Which of 13 crystals that contain tellurium has a formation energy of −0.401 eV/atom, within 0.030 eV/atom? Formation energy is calculated one candidate at a time with r2SCAN+D3(BJ) in VASP.

Each candidate already has a calculated mean nearest-neighbour distance, listed below.

```
candidate      structure  mean nearest-neighbour distance (Å)
In3SbTe6              Pm                                 2.90
W3MoTe2Se2S4          Pm                                 2.48
Ge2Sn2TeSe4S3       P3m1                                 2.60
W4Te7Se               Pm                                 2.72
Bi2Te2Se             R3m                                 3.02
AsTe           rock salt                                 2.93
Ga3Te2S             C2/m                                 2.46
GaIn5Te3Se3           Cm                                 2.64
Mo4TeSe4S3          P3m1                                 2.49
GaBiTeSe2           P3m1                                 2.80
NbTeS              P-6m2                                 2.64
Pt4Te5S3            P3m1                                 2.55
ZrTi2Te2Se4         C2/m                                 2.62
```

In earlier results for crystals that contain tellurium, the formation energy is mostly higher when the mean nearest-neighbour distance is larger. This is used to pick candidates. W4Te7Se first: −0.149 eV/atom. The result is too high, so Ge2Sn2TeSe4S3 follows, its mean nearest-neighbour distance smaller at 2.60 Å. Result −0.264 eV/atom. The last two results, joined by a straight line, reach the target at a mean nearest-neighbour distance of approximately 2.46 Å. The next candidate is therefore Ga3Te2S (2.46 Å), giving −0.508 eV/atom. The value lies below the target, and a candidate with a larger mean nearest-neighbour distance is taken: Mo4TeSe4S3 (2.49 Å), which gives −0.778 eV/atom. Against the rule of thumb, Mo4TeSe4S3 lies further from the target. Mean nearest-neighbour distance is not the whole story. Continuing. With the result too low, the search moved to a larger mean nearest-neighbour distance: Pt4Te5S3 (2.55 Å), which gave −0.411 eV/atom. That meets the target. The search ends with this crystal after five runs.